Selection among crystals that contain scandium by static permittivity

Among 11 crystals that contain scandium, which one has a static permittivity of 9.63, to within 1.00? Candidates are calculated one after the other with r2SCAN in the unnamed code. The following table gives the minimum direct gap of each candidate, taken from previous calculations.

| candidate | structure | minimum direct gap (eV) |
|---|---|---|
| YSc2AlN4 | R3m | 1.75 |
| ScInN2 | P4/mmm | 1.36 |
| Sc3Al5N8 | Pm | 3.98 |
| ScAl2In3N6 | P31m | 1.71 |
| ScGaO3 | R3c | 4.73 |
| Sc4InN5 | I4/m | 1.84 |
| ScN | zinc blende | 2.83 |
| Sr2ScBiO6 | R-3 | 2.71 |
| ScAl3Ga2N6 | P3m1 | 3.50 |
| ScInO3 | R3c | 3.51 |
| Sc2S3 | C2/m | 1.66 |

Earlier results for crystals that contain scandium show that those with a larger minimum direct gap mostly have a lower static permittivity. This relation is used to guide the choice of candidates.

The first candidate is YSc2AlN4, whose static permittivity comes out as 41.82. Being above the target, this result points to a crystal with a larger minimum direct gap. Sc3Al5N8, whose minimum direct gap is 3.98 eV, gives 10.48. The value agrees with the target of 9.63 within the tolerance, so this crystal is the one being looked for.